Our question is which of 12 crystals of space group Pm that contain germanium has a density equal to 7.3 g/cm³, within a tolerance of 0.3 g/cm³. We answer it by calculating one candidate at a time, with PBE in VASP.

The table below gives the mean atomic mass of each candidate, which is known in advance.

<table>
<tr><th>candidate</th><th>mean atomic mass (u)</th></tr>
<tr><td>Y2SiGeO7</td><td>35.5</td></tr>
<tr><td>VNi3Si3Ge</td><td>48.0</td></tr>
<tr><td>MgGeO2</td><td>32.2</td></tr>
<tr><td>NiPt3Si3Ge</td><td>100.1</td></tr>
<tr><td>Ti4Ni4Si3Ge</td><td>48.6</td></tr>
<tr><td>Si3Ge5</td><td>55.9</td></tr>
<tr><td>Ni3PdGe4</td><td>71.6</td></tr>
<tr><td>Ni3Pt5Si7Ge</td><td>88.8</td></tr>
<tr><td>Li4Ta3NbGe4O20</td><td>39.8</td></tr>
<tr><td>NiPtGe</td><td>108.8</td></tr>
<tr><td>Si2GeN4</td><td>26.4</td></tr>
<tr><td>Ti3MoSi3Ge</td><td>49.6</td></tr>
</table>

Earlier results for crystals of space group Pm that contain germanium show that those with a higher mean atomic mass mostly have a higher density. We use this trend to guide our choice. The first candidate is NiPtGe, with a calculated density of 12.5 g/cm³. The result exceeds the target. Following the rule of thumb, we move to a lower mean atomic mass and calculate Si3Ge5, whose mean atomic mass is 55.9 u. The result is 4.1 g/cm³. Assuming a straight line through the two most recent points, the target should correspond to a mean atomic mass of about 76.1 u. We therefore calculate Ni3PdGe4, whose mean atomic mass of 71.6 u is closest, and obtain 8.2 g/cm³. At this point the search has no crystal to propose. With 7.3 g/cm³ as the goal, the results so far and the rule we followed indicate a mean atomic mass between 55.9 u and 71.6 u for the wanted crystal. None of the remaining candidates has a value in that range. For reference, the closest result was that of Ni3PdGe4, at 8.2 g/cm³.